At which strain along [100] under uniaxial stress does the volume per atom of ZnP4 (P4_12_12) hit 17.93 Å³, within 0.02 Å³? We find out by running PBEsol calculations in VASP. The settings available for runs are -2.4, -1.2, 0, +1.2 and +2.4 %, and only those.

Our first run is at 0 %. It comes out at 17.74 Å³.

So far the result is too low. We know that stretching a crystal usually gives it more volume, so that points to +2.4 % as the next setting. It gives 17.93 Å³.

The search ends here, since this is within the tolerance. Total: two runs.